The question was which of these 13 point defects in crystals that contain arsenic reaches a change in volume per atom of 0.69 %, give or take 0.05 %. I worked through them one by one with PBE in the unnamed code. I already had the distance to the site's neighbours of every candidate from previous calculations, listed below.

\begin{tabular}{lrrr}
\hline
candidate & crystal structure & defect & mean distance to neighbours (Å) \\
\hline
In3SbAs2 & Pm & Te-doped, cell of 24 atoms & 2.9522 \\
Al2In2Sb3As & Pm & Te-doped, cell of 32 atoms & 2.8816 \\
ZnSnAs2 & P-4m2 & Au-doped, cell of 32 atoms & 2.5282 \\
AlIn5As2P4 & Cm & Sn-doped, cell of 36 atoms & 2.6473 \\
Ga7Sb3As3P & P1 & Si-doped, cell of 28 atoms & 2.5116 \\
Al2In5AsP6 & Imm2 & Hg-doped, cell of 28 atoms & 2.5810 \\
Al7As5P2 & R3m & Mg-doped, cell of 56 atoms & 2.5758 \\
Ga7Sb3As4 & R3 & N-doped, cell of 28 atoms & 2.0729 \\
SrCu4As2 & R-3m & 7.14\% S & 2.4626 \\
In4AsP3 & P-43m & Ge-doped, cell of 32 atoms & 2.6277 \\
AlGa2In2As5 & R3m & Cd-doped, cell of 40 atoms & 2.6396 \\
In2AsN & R3m & C-doped, −2\% biaxial strain in the (0001) plane, cell of 28 atoms & 2.2506 \\
Ga3As2P & P3m1 & Ge-doped, +0.5\% biaxial strain in the (0001) plane, cell of 24 atoms & 2.4605 \\
\hline
\end{tabular}

Among point defects in crystals that contain arsenic, a larger distance to the site's neighbours has mostly gone with a larger change in volume per atom in earlier results. I let that steer which candidate to try. For C-doped In2AsN, my first calculation, I got 0.51 %. As the last result was too low, the search moved to a larger distance to the site's neighbours and took Ge-doped Ga3As2P (2.4605 Å), giving 0.69 %. That makes this the crystal I was after, matching 0.69 % closely enough.